This search looks through 9 crystals of four elements for a formation energy of -3.02 eV/atom, within 0.10 eV/atom. I ran PBEsol calculations in VASP for one candidate after another.

The mean nearest-neighbour distance of each candidate is known from earlier calculations and is listed below.

| candidate | mean nearest-neighbour distance (Å) |
|---|---|
| Mg5HgSe5S (Cm) | 2.54 |
| MgAgHgSn (F-43m) | 3.02 |
| CoNi7Si4Ge4 (Pm) | 2.29 |
| Sr2ScTaO6 (Pmm2) | 2.12 |
| Y2SiGeO7 (C2/m) | 1.79 |
| Zr3Hf3Si2O16 (F222) | 1.90 |
| Li2ScInO4 (I-4m2) | 2.13 |
| LuAlBi2O6 (P4/mmm) | 2.09 |
| TiTaPtRu (Pmmm) | 2.72 |

Earlier results for crystals of four elements link the two properties: a larger mean nearest-neighbour distance mostly means a higher formation energy. I pick the candidate accordingly.

I started with CoNi7Si4Ge4 and obtained -0.48 eV/atom. The result is above the target. Next came Y2SiGeO7, with a smaller mean nearest-neighbour distance of 1.79 Å, which gave -3.02 eV/atom. That matches the target of -3.02 eV/atom within the tolerance, so this is the crystal I was after.